**Finding the pressure for a set band gap in CuBiSeO (P4/nmm)**

The task is to find the pressure that brings the band gap of CuBiSeO (P4/nmm) to 0.55 eV, within 0.01 eV. Each run uses BLYP in Quantum ESPRESSO 7.5. The calculations use crystal structures relaxed beforehand with another method, r2SCAN. Runs are possible at 0, 2.5, 5, 7.5 and 10 GPa only.

The initial setting is 0 GPa, and the result is 0.32 eV. The first result, from a setting at the end of the range, lies below the target. The remaining settings all lie on one side, and the search picks 5 GPa from them. This run returns 0.45 eV. The last two runs, joined by a straight line, point to about 8.8 GPa. The search takes 10 GPa, the nearest available, and obtains 0.55 eV. This lies within the tolerance, so the search stops here.